# The maximum zone-centre phonon frequency without LO shift of Li2PdH4 (I4/mmm) as we varied the biaxial strain in the (001) plane

What we set out to find was the biaxial strain in the (001) plane that brought the maximum zone-centre phonon frequency without LO shift of Li2PdH4 (I4/mmm) to 1884.9 cm⁻¹ within 2.0 cm⁻¹, using PBE calculations in VASP 6.6.1. Only the settings -3, -1.5, 0, +1.5 and +3 % are admissible for the calculations.

To begin with we ran at +1.5 %, and the result was 1873.9 cm⁻¹.

That was too low, and from one run we could not tell which way to move, so we ran a second one at -1.5 %. It gave 1898.1 cm⁻¹.

From the last two runs, a linear estimate gave about +0.1 %. We could not run exactly there, so we took 0 % and got 1885.9 cm⁻¹.

This was close enough to 1884.9 cm⁻¹, so no further runs were needed.